Choosing one of the crystals that contain lanthanum by its formation energy

The question here was which of the 9 crystals that contain lanthanum reaches a formation energy of -1.9061 eV/atom to within 0.0900 eV/atom. I used PBE in CP2K and calculated the candidates one after the other.

From earlier calculations, I already knew the mean nearest-neighbour distance of each candidate. These values are listed here:

| candidate | mean nearest-neighbour distance (Å) |
|---|---|
| NaLaTi2Se6 (P4/mmm) | 2.692 |
| CsLaSi4 (Pmmm) | 2.740 |
| LaSc2S4Br (P4/mmm) | 2.590 |
| LaAgO2 (R-3m) | 2.169 |
| LaPd2 (P6/mmm) | 2.846 |
| LaTiAlSnO6 (F-43m) | 2.088 |
| La2MgO4 (I4/mmm) | 2.154 |
| LaScO3 (R-3c) | 2.161 |
| La4P2O3 (P-6m2) | 2.587 |

Earlier results for crystals that contain lanthanum show that those with a larger mean nearest-neighbour distance mostly have a higher formation energy. I used this to guide my choice. My first calculation was for La4P2O3, with a result of -2.3138 eV/atom. Because the result was too low, I looked for a larger mean nearest-neighbour distance and chose NaLaTi2Se6 at 2.692 Å. I got -1.1516 eV/atom. Using the last two results for a linear estimate, I expected the target at a mean nearest-neighbour distance of about 2.624 Å. Among the remaining crystals, LaSc2S4Br with 2.590 Å was the nearest, and its result was -1.9241 eV/atom. So this is the crystal I was searching for, and I stopped at this point.